Goal: find the strain along [010] under uniaxial stress that brings the density of YZnIn (Imma) to 6.710 g/cm³ within 0.010 g/cm³, using PBE calculations in Quantum ESPRESSO. For this check, calculations are possible at -3, -1.5, 0, +1.5 and +3 % only, and I cannot add intermediate settings.

Starting point: -3 %, with a result of 6.749 g/cm³. Status: the value is too high. From physics, stretching a crystal usually lowers its density. I therefore ran 0 % next, which returned 6.653 g/cm³. A linear estimate from the last two points puts the target near -1.8 %. I ran the closest setting, -1.5 %, and got 6.709 g/cm³. This value is acceptable, and I stopped the search.

All runs from the steps above appear below in chronological order.

| strain (%) | density (g/cm³) |
|---|---|
| -3 | 6.749 |
| 0 | 6.653 |
| -1.5 | 6.709 |